The volume per atom of WC (P-6m2) as a function of uniaxial strain along x

The aim is to find the uniaxial strain along x that brings the volume per atom of WC (P-6m2) to 10.26 Å³, within 0.02 Å³. Each run is a PBE calculation in the unnamed plane-wave code. For reference, the available settings are -3, -2.5, -2, -1.5, -1, -0.5, 0, +0.5, +1, +1.5, +2, +2.5 and +3 %, and no others.

The first run, at 0 %, gives 10.53 Å³. So far the result is too high, and stretching a crystal usually gives it more volume. The search therefore continues with -3 %, and the value becomes 10.21 Å³. The last two points define a straight line that meets the target at about -2.53 %. At -2.5 %, the closest available setting, the value is 10.26 Å³. The value is now close enough to 10.26 Å³, and the search ends after three runs.